Searching crystals with the bcc structure for a target elastic constant C11

Search over 14 crystals with the bcc structure for an elastic constant C11 of 193 GPa within 20 GPa. Method: PET-MAD-S 1.6 in UPET 0.3.1, one candidate per run.

Earlier calculations give the volume per atom of each candidate:

| candidate | volume per atom (Å³) |
|---|---|
| V | 13.472 |
| Mo | 15.809 |
| Ag | 17.552 |
| Bi | 30.990 |
| K | 75.388 |
| Sr | 55.735 |
| Ca | 42.793 |
| Cr | 11.443 |
| In | 26.424 |
| W | 15.937 |
| Au | 17.822 |
| Pd | 15.050 |
| Cs | 117.578 |
| Ta | 18.127 |

In earlier results for crystals with the bcc structure, volumes per atom and elastic constants C11 mostly move in opposite directions, a larger volume per atom going with a lower elastic constant C11. This guides the choice.

For In, tried first, the elastic constant C11 comes out at 28 GPa. Too low. Next is V, whose volume per atom is smaller (13.472 Å³). Result: 181 GPa. This is the crystal sought. The search took two runs.